**Screening crystals that contain oxygen for a target band gap**

Which of 13 crystals that contain oxygen has a band gap of 4.18 eV, within 0.20 eV? We calculate the band gap for one candidate at a time with PBE in GPAW 26.7.0. The crystal structures were relaxed with PBEsol before these calculations.

The mean atomic mass is already known for each candidate:

```
candidate       structure  mean atomic mass (u)
Si2GeSnO8              Pm                  31.3
Hf3SnO8             P-4m2                  65.2
Ca2SnO4              Pbam                  37.6
GaAgSO               P3m1                  56.4
GaBTeO2                Cc                  48.0
Hf2SiGeO8            Immm                  48.8
Mg2Ge5SnO8             Pm                  41.2
Na3LiC2O6              Cm                  16.3
Na2Ga2Si3GeO12         P1                  26.7
LiSbTeO               R3m                  68.1
TiNbAlO6           P4_2nm                  29.3
TiNbPb2O6          P4/mmm                  65.1
Sr2TaSnO6          P4/mmm                  57.1
```

Earlier results for crystals that contain oxygen show that those with a higher mean atomic mass mostly have a smaller band gap. This guides the choice.

The search begins with Ca2SnO4, which gives 2.96 eV.

The result is below the target. Next is TiNbAlO6, whose mean atomic mass is lower, at 29.3 u. It gives 1.96 eV.

The result for TiNbAlO6 moved away from the target, against the rule of thumb. So mean atomic mass is not all that counts. The search goes on. To bring the value up, we pick Na3LiC2O6, whose mean atomic mass of 16.3 u is lower. This yields 4.05 eV.

The search is complete. This is the crystal it was looking for.